## Selecting from crystals of three elements by minimum direct gap

This search asks which of 10 crystals of three elements has a minimum direct gap of 3.8 eV, within 0.2 eV. We calculate the minimum direct gap with GLLB-SC in GPAW, one candidate at a time. A prior relaxation with PBE provides the crystal structures for these calculations.

Below, we list the mean atomic mass that is already known for each candidate.

| candidate | structure | mean atomic mass (u) |
|---|---|---|
| GeSn2N4 | Pm | 52 |
| Ga3InO6 | R3 | 42 |
| YAgS2 | R-3m | 65 |
| Al3InSb4 | Amm2 | 85 |
| Mg3Te2Se | P3m1 | 68 |
| HfTi3O8 | P2 | 38 |
| MgHfAs2 | I-42d | 88 |
| Ge2SnN4 | P2_1/m | 46 |
| Al5GaN6 | P3m1 | 24 |
| CsClO3 | R3m | 43 |

This trend holds for crystals of three elements in earlier results: as the mean atomic mass gets higher, the minimum direct gap mostly gets smaller. It guides which candidate comes next.

The first candidate is CsClO3, with a minimum direct gap of 8.3 eV.

Since the value is too high, we move to a higher mean atomic mass and calculate MgHfAs2 (88 u), which yields 2.7 eV.

A linear estimate from the last two results places the target near a mean atomic mass of 79 u. The closest remaining candidate is Al3InSb4, at 85 u, which yields 1.3 eV.

With Al3InSb4, the value moves away from the target, which shows that the mean atomic mass is not the only factor at work. To raise the value, the next candidate is YAgS2, with a lower mean atomic mass of 65 u. It gives 4.2 eV.

The last two results, joined by a straight line, point to a mean atomic mass of about 68 u. Of the candidates left, Mg3Te2Se lies closest with 68 u. It gives 3.8 eV.

The answer is Mg3Te2Se, which gives 3.8 eV and so meets the target.